To see where the mean nearest-neighbour distance of TaNbW2O8 (Cmm2) comes to 2.17 Å within 0.02 Å, I varied the share of O replaced by S and calculated each case with PET-MAD-S 1.6 in UPET. I can't choose the setting freely. The runs can be done at 0, 25, 62.5, 87.5 and 100 % and at no other values.

I started at 100 % and got 2.38 Å.

The value from my first run was too high, and that run had used the last setting available in that direction. That left one side only, so I tried 62.5 % and got 2.17 Å. That falls within the tolerance, so I did not need further runs. It took two runs in all.